Target: substitution energy of 6.39 eV, tolerance 0.20 eV, among 14 tin-doped crystals. Substitution energy is computed per candidate, using PBEsol in the unnamed code. Change in volume per atom of the candidates, from earlier calculations:

```
candidate   crystal structure                                                                defect  change in volume (%)
La2BiO2                I4/mmm                                            Sn-doped, cell of 25 atoms                 0.266
NbP                    I4_1md                                            Sn-doped, cell of 36 atoms                 1.724
AlGa2As3                 Imm2  Sn-doped, +0.75% biaxial strain in the (001) plane, cell of 30 atoms                 1.295
MnCo2Si               Heusler                                            Sn-doped, cell of 32 atoms                 2.485
Li2PNO2                Cmc2_1                                            Sn-doped, cell of 36 atoms                 5.608
AlAgS2                   P3m1                                            Sn-doped, cell of 36 atoms                 2.417
ScAlGa2O6                  R3                                            Sn-doped, cell of 40 atoms                 4.279
Nb2AlC               P6_3/mmc                                            Sn-doped, cell of 32 atoms                 0.971
AlCuPt2                P4/mmm                                            Sn-doped, cell of 32 atoms                 1.657
In4BSb3As2                R3m                                            Sn-doped, cell of 30 atoms                 0.635
GeTe                      R3m                                            Sn-doped, cell of 54 atoms                 0.728
Ag2GeS3                Cmc2_1                                            Sn-doped, cell of 36 atoms                 1.496
GaTe                rock salt                                            Sn-doped, cell of 54 atoms                 0.967
VO2                  P4_2/mnm                                            Sn-doped, cell of 24 atoms                 3.389
```

Guide for the selection: in earlier results for tin-doped crystals, changes in volume per atom and substitution energies mostly rise together.

The first crystal calculated is Sn-doped ScAlGa2O6, with a substitution energy of 5.90 eV.

The result is below target, so Sn-doped Li2PNO2, with a larger change in volume per atom of 5.608 %, is next. It gives 6.35 eV.

Match found after two runs: this is the crystal that was sought.